Using LDA in GPAW 26.7.0, we will search for the share of Ga replaced by B at which the lattice parameter b of AlGa3In2As6 (Cm) comes to 3.8113 Å, allowing a deviation of 0.0200 Å. For this question, the allowed settings are 0, 33.3, 66.7 and 100 %. A run at any other setting is not possible.

At 0 %, the first run comes out at 4.0707 Å. At this point the search has one direction open: the first run used an end setting and its value was too high. So 33.3 % is next, and it gives 3.9400 Å. Using a straight line through the two latest results, the estimate is about 66 %. The closest setting we can use is 66.7 %, and it yields 3.8017 Å. Here the result matches the target of 3.8113 Å within the tolerance, and the search ends.